Our goal is a basal-plane Drude plasma energy of 5.53 eV, within 0.05 eV, and the candidates are 9 crystals of space group P4mm. Each is calculated separately with PBE using VASP.

Before the search begins, it helps to recall the Fermi velocity of each candidate, which earlier calculations have already provided. These values are given in the following table.

```
candidate  mean Fermi velocity (×10⁵ m/s)
AlCoNiPt                            2.250
NiCu2Ag                             4.669
TiAlNiCu                            3.582
TaAlCoCu                            3.500
TiPtRuW                             3.247
FeCoSiGe                            2.894
TaAlCoRh                            4.078
NbAlNiCu                            4.357
CoNiSiGe                            3.592
```

The choice of candidates is guided by what earlier results show for crystals of space group P4mm, namely that those with a higher Fermi velocity mostly have a higher basal-plane Drude plasma energy.

The first candidate is FeCoSiGe, and its basal-plane Drude plasma energy comes out as 4.14 eV. Being below the target, the result points toward a higher Fermi velocity, so we calculate NbAlNiCu (4.357 ×10⁵ m/s) and find 6.71 eV. From the last two points, a straight line reaches the target at a Fermi velocity of about 3.685 ×10⁵ m/s. We therefore calculate CoNiSiGe, whose Fermi velocity of 3.592 ×10⁵ m/s is closest, and obtain 4.93 eV. A straight line through the last two results puts the target at a Fermi velocity of about 3.850 ×10⁵ m/s. Of the candidates left, TaAlCoRh comes nearest, at 4.078 ×10⁵ m/s, and it gives 5.05 eV. The results gathered so far, read alongside the rule that steered the search, point to a Fermi velocity somewhere between 4.078 ×10⁵ m/s and 4.357 ×10⁵ m/s for the crystal we are looking for. None of the remaining candidates lies in that range, so the search stops here. Of all the crystals computed, TaAlCoRh came nearest, at 5.05 eV.